## Finding the pressure that gives FeSi (P2_13) a chosen volume per atom

At which pressure does the volume per atom of FeSi (P2_13) reach 10.444 Å³, within 0.010 Å³? PET-OMAD-S calculations in UPET answer this. The set of possible settings consists of 0, 1.5, 3, 4.5 and 6 GPa and nothing in between.

The first run, at 0 GPa, gives 10.663 Å³. We know that pressure lowers the volume per atom. With the current value too high, this points to 1.5 GPa, which yields 10.590 Å³. A straight line through the last two runs reaches the target at about 4.5 GPa. The nearest available setting, 4.5 GPa, gives 10.451 Å³. That is close enough to the target 10.444 Å³, and the search ends. It takes three runs in total.